Finding the thickness of a film with (110) faces that gives AlN (zinc blende) a chosen electron affinity

This record follows a search for the thickness of a film with (110) faces that brings the electron affinity of AlN (zinc blende) to 2.713 eV, within 0.020 eV. All runs used HSE06 in VASP 6.6.1. The crystal structures were relaxed beforehand with a different method, PBEsol. Results can be looked up for the settings 4.6, 6.2, 7.7 and 9.3 Å, but not for any intermediate setting.

The first run, at 7.7 Å, gives 2.791 eV. Too high. Since one point says nothing about the direction, we make a second run at 6.2 Å, which gives 2.896 eV. The last step went the wrong way, so the next run is at 9.3 Å, on the other side. It gives 2.699 eV. This is within the tolerance, so the search stops here.